Which pressure brings the lattice parameter b of Ge5Sn3 (Pm) to 4.257 Å within 0.002 Å? r2SCAN runs in the unnamed plane-wave code decide it. Settings other than 0, 0.5, 1 and 2 GPa cannot be run.

Run 1, at 2 GPa, gives 4.208 Å. Value too low. Because pressure usually shortens the lattice parameters, the search moves to 1 GPa. Result: 4.231 Å.

A straight line through the last two results points to about -0.13 GPa. 0 GPa is the nearest setting and gives 4.256 Å. This is within tolerance, and the search ends after three runs.